**Finding the strain along [001] under uniaxial stress that gives FeNiB (Fmmm) a specified maximum atomic spin moment**

The task is to find the strain along [001] under uniaxial stress at which the maximum atomic spin moment of FeNiB (Fmmm) reaches 1.293 μB, within 0.005 μB. This is answered by calculations with LDA (VWN) in FLEUR. The structures entering these calculations were taken from an earlier relaxation with PBEsol. Calculations can be carried out only at the following settings: -1.5, 0, +1.5 and +3 %.

The first run, at 0 %, gives 1.248 μB. The value is too low, but the direction in which to move is not yet known. A second run is therefore made at −1.5 %, giving 1.198 μB. A straight line through the last two runs reaches the target at about +1.3 %. The nearest available setting is +1.5 %, which gives 1.278 μB. The last step went in the right direction but not far enough, so the next run is made further on, at +3 %. It gives 1.293 μB. This lies within the tolerance of the target value, and no further runs are needed.